The question was at which share of Te replaced by Se the lattice parameter a of GaInTe2 (P2/m) came to 7.3494 Å, within 0.0200 Å. This was answered by SevenNet-l3i5 calculations in SevenNet. The runs were limited to 0, 16.7, 50, 83.3 and 100 %. No other settings were possible.

The first run, at 16.7 %, gave 7.4389 Å. Too high. With only one point the direction was not known, so a second run followed at 0 %, giving 7.5066 Å. Fitting a straight line to the last two runs gave about 39 %. The closest setting on hand, 50 %, was run next and gave 7.3441 Å. The run at 50 % gave 7.3441 Å, which met the target of 7.3494 Å. This took three runs.